Sought is the one among 10 molybdenum vacancies whose defect formation energy equals 5.345 eV within 0.080 eV. Each candidate is calculated in turn with PBE+D3(BJ) using GPAW.

The table below lists the outward shift of the neighbours of each candidate, taken from earlier calculations.

```
candidate,crystal structure,defect,mean outward shift of neighbours (Å)
Mo2TeSe3,P3m1,"Mo vacancy (next to 3 Se and 3 Te), cell of 23 atoms",-0.087
TaMoSeS3,P3m1,"Mo vacancy, cell of 23 atoms",-0.007
Mo2SeS3,P-3m1,"Mo vacancy (next to 3 S and 3 Se), cell of 35 atoms",-0.011
Ta2Mo2Se7S,P3m1,"Mo vacancy (site 1 of 2), cell of 35 atoms",0.007
MoS2,P6_3/mmc,"Mo vacancy, +2.4% biaxial strain in the (0001) plane, cell of 23 atoms",0.020
TaMoS4,P-6m2,"Mo vacancy, cell of 23 atoms",0.039
WMoSe4,P-6m2,"Mo vacancy, +0.75% biaxial strain in the (0001) plane, cell of 23 atoms",-0.060
Mo4SeS7,Pm,"Mo vacancy (site 1 of 4), cell of 23 atoms",-0.024
Mo4TeSeS6,Cm,"Mo vacancy (site 4 of 4), cell of 23 atoms",-0.050
ZrMo3S8,Pmm2,"Mo vacancy (site 2 of 3), cell of 23 atoms",0.071
```

Among molybdenum vacancies, a larger outward shift of the neighbours has mostly gone with a higher defect formation energy in earlier results, and the search uses this as a guide.

1. The search begins with the Mo vacancy in Mo4SeS7, which gives 6.061 eV.
2. Too high. Moving to a smaller outward shift of the neighbours, the next choice is the Mo vacancy in WMoSe4 (−0.060 Å), which yields 5.329 eV.

The target of 5.345 eV is met within the tolerance by this crystal, and no further candidates are needed.